Calculations with LDA, done in GPAW, are used to find the biaxial strain in its plane at which the electron affinity of Ga3TeSeS (single layer) comes to 4.242 eV, within a tolerance of 0.020 eV. For reference, the available settings are 0, +0.75, +1.5 and +3 %, and no others.

Starting at 0 %, the calculation gives 3.987 eV. Since the first run already used the outermost setting and fell short, only one side of the range is left to try. With +1.5 %, the value comes out at 4.233 eV. This lies within the tolerance, so the search ends after two runs.